**Search over pressure for a set lattice parameter c in WMoO4 (Cm)**

This entry looks for the pressure at which WMoO4 (Cm) has a lattice parameter c of 4.870 Å, within 0.001 Å. The runs use rev-vdW-DF2 in CP2K. The settings that can be computed are 0, 1, 2, 3 and 4 GPa.

At 0 GPa, the first result is 4.886 Å. The last result was too high. The choice of the next setting follows from the fact that pressure usually shortens the lattice parameters. That setting is 2 GPa. It yields 4.875 Å. By a straight line through the last two results, the target lies at about 2.9 GPa. 3 GPa is the nearest setting that can be used. It gives 4.870 Å. This is within the tolerance of the target. The search ends.

All runs described above are listed below in the order they were made.

```
pressure (GPa),c (Å)
0,4.886
2,4.875
3,4.870
```